We're looking among 13 crystals that contain tin for one with a band gap of 3.2 eV, to within 0.1 eV. We work through them one by one, using LDA in GPAW. The atomic positions and cells were relaxed with r2SCAN first.

What we do know up front is the mean atomic mass of every candidate:

```
candidate,mean atomic mass (u)
TiSiGeSnO8 (P1),32.94
Ag2WSnO6 (R-3),61.43
CdGe2SnO7 (C2),44.40
Cd2Sn2TeS3 (Pmmm),85.75
SnPb2Se3 (P-3m1),128.34
AgAu2Sn (Pmm2),155.13
MgSn3C4N8 (R-3m),33.78
SiSnPb2As4 (I-4),107.61
Zr2SiSnO8 (I-4m2),38.10
Mg2GeSnO6 (R3),33.59
Si2SnCO8 (Imm2),26.24
SrSnO3 (cubic perovskite),50.87
La2Zn6Ge2Sn (Amm2),84.92
```

In crystals that contain tin, the trend from earlier results is that the band gap is mostly smaller where the mean atomic mass is higher. We'll let that guide the choice.

First up is SnPb2Se3: 0.0 eV. This is too low. A crystal with a lower mean atomic mass is next. This is TiSiGeSnO8, with a mean atomic mass of 32.94 u. It gives 3.2 eV. So this is the crystal we were looking for.